### Picking one of the crystals that contain antimony by its maximum atomic spin moment

We want to find, among 14 crystals that contain antimony, one with a maximum atomic spin moment of 2.69 μB, give or take 0.10 μB. I calculate the maximum atomic spin moment with PBEsol in Quantum ESPRESSO 7.5 for one candidate after the other. Here is the density of states near the Fermi level of each candidate, as known from earlier calculations:

```
candidate,DOS within 0.2 eV of the Fermi level (states/eV per atom)
Ba2VSbO6 (Fm-3m),0.58
VGaSb (P3_112),0.66
Mn2CoCuSb2 (P-4m2),0.28
BaTi2Sb2S (P4/mmm),0.92
TiMnSb (P6_3/mmc),1.13
NaFe2Sb2 (I4/mmm),0.50
BaMn2Sb2 (I4/mmm),0.86
HfCrSb2 (P-3m1),0.62
MnPd2Sb (Heusler),0.42
Mn2NiAgSb2 (R3m),0.31
Mn3Cu3Sb2P (P3m1),0.50
Mn2Cu2SbAs (P4mm),0.61
MnSiSb2 (P3m1),0.49
Mn2CdCuSb2 (R3m),0.50
```

In earlier results for crystals that contain antimony, the ones with a higher density of states near the Fermi level were mostly the ones whose maximum atomic spin moment was smaller, and that guided the order of the search.

The first calculation, for Mn2Cu2SbAs, gave 3.44 μB. The result lies above the target. The next candidate was VGaSb, with a higher density of states near the Fermi level of 0.66 states/eV per atom, and it gave 0.37 μB. Since the result is below the target, I moved to a lower density of states near the Fermi level and took HfCrSb2 (0.62 states/eV per atom), which gave 2.72 μB. That matches the target of 2.69 μB within the tolerance, so this is the crystal I was looking for. It took three runs to find it.